## Finding the strain along [11-20] under uniaxial stress that gives MnTe (NiAs type) a chosen density

My aim was to find the strain along [11-20] under uniaxial stress for which the density of MnTe (NiAs type) comes to 7.302 g/cm³ with an accuracy of 0.006 g/cm³. I did this with PBEsol in VASP. Runs were possible only at -2, -1, 0, +1 and +2 %, so I had to choose from these values.

I started at +1 % and got 7.239 g/cm³. Because stretching a crystal usually lowers its density, and my value was too low, I tried −1 % next and obtained 7.304 g/cm³.

Since this lies within the tolerance, I took it as the final result and stopped. If I interpolate between the runs, exactly 7.302 g/cm³ would be reached at about −0.94 %.